Our target is a volume per atom of 13.082 Å³ for Sc3AlGa2N6 (P3m1), within 0.040 Å³. We vary the biaxial strain in the (0001) plane and calculate each setting with PBE in VASP. We restrict the search to -1.5, 0, +1.5 and +3 %, since these are the only settings at which a run is possible.

A first calculation at 0 % gives 13.008 Å³.

The last value is too low, and stretching a crystal usually gives it more volume. So we step to +1.5 %, where the calculation returns 13.184 Å³.

The search ends without a match. Between the neighbouring settings 0 % and +1.5 % the result crosses 13.082 Å³, yet both miss the tolerance. 0 % gives the nearest value, 13.008 Å³, and the crossing lies at about +0.6 % by linear interpolation.